The task is to pick, from 16 crystals that contain indium, one with a minimum optical phonon frequency of 53.3 cm⁻¹, allowing 3.0 cm⁻¹ either way. The minimum optical phonon frequency of each candidate is calculated with r2SCAN in the unnamed plane-wave code, one at a time.

The following table gives, for each candidate, the volume per atom found in earlier calculations.

```
candidate   structure  volume per atom (Å³)
CaInAsO        P6_3mc                 21.29
Ga2In3P5         Imm2                 23.43
AlGa2InSb4       P3m1                 30.53
Sc3GaIn2N6         R3                 14.15
NaInTe2        I4/mcm                 31.83
GaInP2         Pmn2_1                 22.86
MnGaInTe4         I-4                 33.43
Ga5InP6          P3m1                 21.13
InAgAuPd         P3m1                 20.55
AlInSbN          P3m1                 21.57
In6SbAs4P        P3m1                 29.12
In2CuAsSe2      I-4m2                 25.89
YGa2InO6        P-3m1                 11.93
NaInS2         Pna2_1                 26.96
AlGaIn2As4        R3m                 25.58
In6AsP5          C222                 26.19
```

Earlier results for crystals that contain indium show that those with a larger volume per atom mostly have a lower minimum optical phonon frequency. We used this to guide our choice of candidates.

1. The first candidate is NaInTe2, and its minimum optical phonon frequency comes out as 34.7 cm⁻¹.
2. We need to bring the value up, so the next crystal should have a smaller volume per atom. We pick NaInS2 (26.96 Å³) and get 51.1 cm⁻¹.

With this result the crystal meets the requirement, and the search stops.